The aim is to find the pressure that gives Ti (hcp) a lattice parameter c of 4.629 Å, within 0.009 Å. This is worked out with a series of calculations using r2SCAN in GPAW 26.7.0. Only 0, 4, 8, 12 and 16 GPa are available as settings for the runs.

The first run, at 12 GPa, gives 4.500 Å. The value so far is too low. Since pressure usually shortens the lattice parameters, the next setting to try is 4 GPa, which gives 4.585 Å. The linear estimate from the last two runs is about −0.1 GPa. The nearest setting to that is 0 GPa, and the run there gives 4.632 Å. With 4.632 Å at 0 GPa, the target is met after three runs.